# Finding the pressure at which BaMgC2O6 (R-3c) reaches a target volume per atom

Using PBE in VASP 6.6.1, we search for the pressure at which the volume per atom of BaMgC2O6 (R-3c) equals 11.4 Å³ to within 0.1 Å³. The calculations, however, can be carried out only at 0, 4, 8, 12 and 16 GPa, so any answer has to come from among these settings.

Starting at 0 GPa, we obtain 12.7 Å³. We know that pressure lowers the volume per atom. With the current value too high, this points us toward 4 GPa, and the run there gives 12.0 Å³.

A linear estimate from the last two runs places the target near 7.4 GPa. The nearest setting we can use is 8 GPa, and there the calculation gives 11.4 Å³. That falls within the tolerance, so no further runs are needed, and the search is complete after three runs.